**Search for the biaxial strain in its plane that sets the minimum direct gap of W2SeS3 (single layer)**

For W2SeS3 (single layer), the biaxial strain in its plane is sought at which the minimum direct gap equals 2.15 eV to within 0.02 eV. Each run uses GFN1-xTB in tblite. The available settings are limited to 0, +0.75, +1.5 and +3 %.

At +3 %, the first run yields 1.69 eV.
With the extreme setting already giving too low a value, only settings in one direction are left to test. Next is +0.75 %, with a result of 2.02 eV.
A straight line through the two latest runs meets the target at roughly −0.14 %. The next run is therefore at 0 %, the nearest available setting, giving 2.14 eV.
This meets the target of 2.15 eV within the tolerance, and no further runs are needed.